**Finding the biaxial strain in the (001) plane that gives AlGa2Sb3 (C2/m) a chosen volume per atom**

The volume per atom of AlGa2Sb3 (C2/m) is to be brought to 23.448 Å³, within 0.060 Å³, by choosing the biaxial strain in the (001) plane. r2SCAN calculations in VASP 6.6.1 are used. Runs can be made at -2, -1, 0, +1 and +2 % only.

A first calculation at 0 % yields 23.145 Å³. The last result was too low. In general, stretching a crystal usually gives it more volume. This led to +1 % as the next setting, with a result of 23.453 Å³.

The value is within the tolerance of the target, so the search stopped. Between the runs, an interpolation puts exactly 23.448 Å³ at about +0.98 %.